## Identifying a crystal among crystals that contain antimony with a required mean nearest-neighbour distance

Among 10 crystals that contain antimony, a crystal with a mean nearest-neighbour distance of 2.38 Å, within 0.02 Å, is sought. The candidates are calculated individually with PBEsol in VASP. The mean atomic mass of each candidate is already known and is listed below.

| candidate | structure | mean atomic mass (u) |
|---|---|---|
| In3AgSb2Te2 | P-4m2 | 119 |
| AlGa6Sb4N3 | R3m | 70 |
| Cu3SbTe3S | Cm | 91 |
| Bi4SbAs3 | R3m | 148 |
| InAu3Sb | P2/m | 165 |
| Al3Ga2Sb2As3 | Cm | 69 |
| Ga3Sb2N | Cc | 78 |
| In4SbAs2N | Pmm2 | 93 |
| AlIn4Sb2As3 | Cm | 95 |
| HgSb | Pbca | 161 |

Among crystals that contain antimony, a higher mean atomic mass has in earlier results mostly gone together with a larger mean nearest-neighbour distance. The search makes use of this tendency.

1. HgSb is calculated first. Its mean nearest-neighbour distance is 2.77 Å.
2. The last value being too high, In4SbAs2N follows, with a lower mean atomic mass of 93 u. It returns 2.51 Å.
3. The result is too high, so a crystal with a lower mean atomic mass is taken next: AlGa6Sb4N3, with a mean atomic mass of 70 u. It gives 2.22 Å.
4. A linear estimate places the target at a mean atomic mass of about 83 u. The closest remaining choice, Ga3Sb2N with 78 u, returns 2.19 Å.
5. Against expectation, Ga3Sb2N gives a value further from the target. Mean atomic mass evidently does not decide the outcome alone, and the search proceeds. Since the value falls short of the target, the next candidate has a higher mean atomic mass. This is Cu3SbTe3S (91 u), which yields 2.39 Å.

This candidate satisfies the target within the tolerance, which completes the search after five runs.